**Target density of states near the Fermi level among crystals that contain antimony**

We look among 15 crystals that contain antimony for a density of states near the Fermi level of 0.65 states/eV per atom within 0.03 states/eV per atom, calculating one candidate after another with PBE in GPAW with local orbitals.

Already available for all candidates is the mean atomic mass:

```
candidate    structure  mean atomic mass (u)
TaSbS5            I4mm                 66.14
CaSbI             Fmmm                 96.25
NbSn2SbO6       P4/mmm                 54.81
ScSbTe3           Immm                109.90
InSbTe3           Immm                123.88
CdSb          wurtzite                117.09
GaAlSb2             Cm                 85.06
InCoAu2Sb         P3m1                137.89
GaSbTe3           Immm                114.86
GaBSb2              Cm                 81.01
CdSb       zinc blende                117.09
BiSbTe3           Immm                142.71
InB3Sb4           Pmm2                 79.29
CdSb         NiAs type                117.09
CaZn2Sb2         P-3m1                 82.87
```

Guide: for crystals that contain antimony, earlier results show a higher density of states near the Fermi level mostly where the mean atomic mass is higher.

1. For CaSbI, tried first, the density of states near the Fermi level comes out at 0.49 states/eV per atom.
2. Too low, hence GaSbTe3, with mean atomic mass 114.86 u, which is higher. It gives 0.38 states/eV per atom.
3. The result for GaSbTe3 moved away from the target, against the rule of thumb, so mean atomic mass is not all that counts. The search continues. To raise the result, a candidate with a higher mean atomic mass is needed, and BiSbTe3 (142.71 u) is calculated next, giving 0.67 states/eV per atom.

The answer is BiSbTe3, at 0.67 states/eV per atom, found in three runs.